The question addressed is at which pressure the volume per atom of Ti (P6/mmm) reaches 16.224 Å³, within 0.050 Å³. This is answered by rev-vdW-DF2 calculations in CP2K 2026.2. The runs are limited to 0, 2, 4 and 8 GPa, and no other settings can be calculated.

A first run was made at 0 GPa, giving 16.786 Å³. It is known that pressure lowers the volume per atom. As the current value is too high, 4 GPa is chosen for the next run, and a value of 16.247 Å³ is obtained. The tolerance is met, so the search is ended here.